The search determines the pressure at which the lattice parameter c of GeSnO3 (Amm2) reaches 5.945 Å to within 0.010 Å, using PET-OMat-S calculations in UPET. Values exist only at 0, 2.5, 5 and 7.5 GPa, with no intermediate settings.

Initially, at 5 GPa, the value is 5.811 Å. It is known that pressure usually shortens the lattice parameters. As the value obtained so far is too low, 2.5 GPa is chosen next and yields 5.866 Å. A linear estimate places the target at about -1.1 GPa. The run at the nearest setting, 0 GPa, yields 5.950 Å. The result matches the target of 5.945 Å within the tolerance, so the search ends after three runs.